The question is which uniaxial strain along z gives Zn (hcp) a pressure of -0.7 GPa, within 0.1 GPa. It was answered by calculations with PBEsol in the unnamed code. Calculations are available only at the following settings: -3, -2.5, -2, -1.5, -1, -0.5, +0.5, +1, +1.5, +2, +2.5 and +3 %.

At -3 %, the starting point, the result is 2.4 GPa. The value so far is too high. Since stretching a crystal lowers the pressure in it, the next setting to try is -2 %, which gives 1.5 GPa. From the last two runs, a linear estimate places the target at about +0.44 %. At +0.5 %, the closest available setting, the result is -0.3 GPa. A straight line through the last two runs reaches the target at about +1.06 %. The nearest available setting is +1 %, which gives -0.7 GPa. That is close enough to the target of -0.7 GPa, and the search ends.